### Finding a target band gap for Al3SbAs2 (P3m1) by varying the strain along [0001] under uniaxial stress

Using HSE06@PBE in GPAW, we calculate the band gap of Al3SbAs2 (P3m1) at several settings of the strain along [0001] under uniaxial stress, looking for the one that gives 1.395 eV within 0.006 eV. Before these calculations, the crystal structures had been relaxed with a different method, PBEsol. Runs are available at -1.5, -0.75, 0, +0.75 and +1.5 % and at no other settings.

To begin, we try +0.75 %. The result is 1.309 eV. This falls short of the target. To find out which way to move, we make a second run at 0 %, which gives 1.344 eV. Drawing a straight line through the last two results, we expect the target near −1.09 %. We run at −0.75 %, the closest setting we can use, and get 1.373 eV. The straight line through our last two points crosses the target near −1.32 %. Running at −1.5 %, the closest setting, gives 1.397 eV. We are now close enough to the target of 1.395 eV, and the search is complete after four runs.

The runs described so far are summarised below, in the order in which they were done.

```
strain (%)  band gap (eV)
0.75                1.309
0                   1.344
−0.75               1.373
−1.5                1.397
```